### A search over the biaxial strain in the (10-10) plane for a given strain normal to the plane of ZnO (wurtzite)

For ZnO (wurtzite), the question was which biaxial strain in the (10-10) plane would bring the strain normal to the plane to 1.21 %, within 0.30 %. Runs with PBEsol in Quantum ESPRESSO were made to settle it. Runs could be carried out only at -2.4, -1.2, +1.2 and +2.4 %, so the search was restricted to these settings.

The first run, at +1.2 %, gave −1.39 %. The result so far was too low. Since a crystal that is stretched in a plane usually gets thinner across it, the next run used −1.2 %, which gave 1.42 %. The value was within the tolerance of the target, which ended the search.